The task is to find the pressure at which KBr (CsCl type) has a band gap of 4.3 eV. A deviation of 0.1 eV is allowed. Each run uses PBEsol in ABINIT 10.8.3. The calculations can be done only at 0, 2, 4 and 8 GPa.

The first setting tried is 0 GPa. It yields 4.0 eV.

The first run was made at an extreme setting. Its result was too low. That leaves only the settings on one side. The next choice is 4 GPa, which gives 4.5 eV.

Draw a straight line through the last two results. It meets the target near 2.4 GPa. The closest setting we can use is 2 GPa, which gives 4.3 eV.

The result agrees with 4.3 eV within the tolerance. The search ends after three runs.